**Exercise: choosing from crystals of three elements by maximum zone-centre phonon frequency without LO shift**

Using SevenNet-0 in SevenNet, we calculated the maximum zone-centre phonon frequency without LO shift of one candidate at a time, looking among 13 crystals of three elements for a value of 266 cm⁻¹ within 10 cm⁻¹.

The mean atomic mass of each candidate was already known and was listed in the table below.

| candidate | structure | mean atomic mass (u) |
|---|---|---|
| AlNiCu | P3m1 | 50 |
| AlAuPd6 | P4/mmm | 108 |
| ScNi2Ge2 | I4/mmm | 62 |
| LiPd2Sn2 | P4/nmm | 91 |
| ErAgSn | half-Heusler | 131 |
| TaNbW2 | F-43m | 160 |
| PrAlSn | I4_1md | 96 |
| Ni2RhMo | P3m1 | 79 |
| NbRe2Mo | C2/m | 140 |
| ScV4N5 | P4/mmm | 32 |
| TaW2Mo | Heusler | 161 |
| AlCoAu | P3m1 | 94 |
| Ca3PN | Pm-3m | 33 |

Earlier data on crystals of three elements showed a higher mean atomic mass mostly paired with a lower maximum zone-centre phonon frequency without LO shift. The next candidate was chosen with this in mind.

1. We began with ScV4N5 and obtained 633 cm⁻¹.
2. The last value exceeded the target, so NbRe2Mo, with its higher mean atomic mass of 140 u, was calculated next, giving 203 cm⁻¹.
3. From the last two results, a linear estimate gave a mean atomic mass of about 124 u. Of those not yet calculated, ErAgSn was nearest at 131 u. It gave 138 cm⁻¹.
4. The result for ErAgSn moved away from the target, against the rule of thumb, so mean atomic mass was not all that counted. The search went on. Since the value was below the target, the search moved to a lower mean atomic mass with LiPd2Sn2, at 91 u, which gave 206 cm⁻¹.
5. The last value fell short of the target, so Ni2RhMo, with its lower mean atomic mass of 79 u, was calculated next, giving 250 cm⁻¹.
6. A straight line through the last two results put the target at a mean atomic mass of about 75 u. Of the remaining candidates, ScNi2Ge2 came nearest, at 62 u, and gave 262 cm⁻¹.

The value was close enough to 266 cm⁻¹, and the search stopped with this crystal.